Matching a wanted band gap among crystals of space group I-4

The task: find among 8 crystals of space group I-4 one whose band gap is 4.051 eV, within 0.200 eV. I worked through the candidates one at a time with TPSS in VASP 6.6.1. The atomic positions and cells had been relaxed with PBE before I ran these calculations. For every candidate, the mean atomic mass is already known:

| candidate | mean atomic mass (u) |
|---|---|
| VCrS4 | 38.5 |
| Ba2WTeO8 | 59.5 |
| Hf5GeN8 | 76.9 |
| Cu2ZnSnSe4 | 78.4 |
| ZrHfGe2O8 | 45.2 |
| CsP4F13 | 28.0 |
| Al2CuAgSe4 | 67.7 |
| ScAl2InN4 | 33.7 |

Earlier results offer a useful hint for crystals of space group I-4. Those with a higher mean atomic mass mostly have a smaller band gap, so I chose with that in mind.

1. The first candidate is Ba2WTeO8, and its band gap comes out as 3.268 eV.
2. Since the value is too low, I chose ZrHfGe2O8, with a mean atomic mass of 45.2 u, which is lower. The result is 4.064 eV.

That meets the target of 4.051 eV, so this crystal is the one.